Volume per atom of CsNbWO6 (Imma) as a function of biaxial strain in the (100) plane, and where it meets the target

The task was to find, by calculation with PBEsol in the unnamed code, the biaxial strain in the (100) plane at which CsNbWO6 (Imma) has a volume per atom of 16.721 Å³ within 0.060 Å³. Keep in mind that we can run it at 0, +1.5, +3 and +4.5 %, and at no other setting.

The first run was at 0 %, with a result of 15.574 Å³.
Up to now the value is too low. It is known that stretching a crystal usually gives it more volume. Following that, the search moves on to +1.5 %, where the result is 15.941 Å³.
Drawing a straight line through the last two results puts the target at roughly +4.7 %. The closest setting I could use was +4.5 %, and it gave 16.708 Å³.
This result is close enough to 16.721 Å³, so no further runs are needed. The search took three runs in total.